Among 12 films with (11-20) faces, we look for an ionisation energy of 5.652 eV, within 0.070 eV, by computing one candidate at a time with PBEsol in VASP. We list the band gap of all candidates, taken from earlier calculations, in the table below.

| candidate | crystal structure | film | band gap (eV) |
|---|---|---|---|
| YNbSN2(11-20) | P-6m2 | 3.6 Å | 1.382 |
| Al3Ga2Sb2As3(11-20) | R3m | 4.2 Å | 1.496 |
| Al3Sb2As(11-20) | P3m1 | 8.5 Å | 0.727 |
| Zn4HgTe2Se3(11-20) | R3m | 4.2 Å | 2.113 |
| ZnAlSbTe(11-20) | R3m | 4.3 Å | 1.743 |
| AlInAs2(11-20) | P3m1 | 8.3 Å | 1.410 |
| La2BiSb(11-20) | R-3m | 4.6 Å | 0.751 |
| HgCdSe2(11-20) | P3m1 | 8.7 Å | 1.095 |
| MgO(11-20) | wurtzite | 9.9 Å | 3.120 |
| AlIn4As2P3(11-20) | R3m | 8.3 Å | 1.219 |
| Ca2BrN(11-20) | R-3m | 3.7 Å | 1.151 |
| YTeF(11-20) | R-3m | 4.1 Å | 1.884 |

The choice follows a trend from earlier results: among films with (11-20) faces, a larger band gap mostly comes with a higher ionisation energy.

ZnAlSbTe(11-20) comes first, with a calculated ionisation energy of 5.256 eV.

Since the result is too low, the next candidate has a larger band gap. Zn4HgTe2Se3(11-20) (2.113 eV) gives 5.536 eV.

The result lies below the target, which points to MgO(11-20) with its larger band gap of 3.120 eV. It yields 5.700 eV.

The crystal thus meets the target of 5.652 eV, and no further candidate is needed.